# Finding a target interlayer binding energy among sheets that contain sulfur

The task here is to find, among 10 sheets that contain sulfur, a crystal whose interlayer binding energy is 0.2500 J/m² within 0.0200 J/m². Each candidate is calculated in turn with MACE-MPA-0+D3(BJ) in MACE.

The following table gives the layer spacing for each candidate. All values come from earlier calculations.

```
candidate                           form  layer spacing (Å)
SiSnCS           turned 180°, Sn over Sn               7.40
InS                turned 180°, S over S               8.83
BiSbTe2S         turned 180°, Te over Te              10.76
GaInSeS    turned 180°, Se over a hollow               7.95
WSeS                 parallel, S over Se               6.78
SnS2               turned 180°, S over S               6.35
Ga2SeS      turned 180°, S over a hollow               7.89
WS2                   parallel, S over W               6.01
WTeS        turned 180°, S over a hollow               6.43
ZrS2         parallel, S over a deeper S               5.75
```

The search is guided by a trend seen in earlier results for sheets that contain sulfur, namely that those with a larger layer spacing mostly have a lower interlayer binding energy. Starting with WTeS, we obtain an interlayer binding energy of 0.7400 J/m². The result lies above the target, and we therefore turn to a crystal with a larger layer spacing: BiSbTe2S, whose layer spacing is 10.76 Å. It gives 0.2460 J/m². Since the result falls within the tolerance, the search ends with this crystal.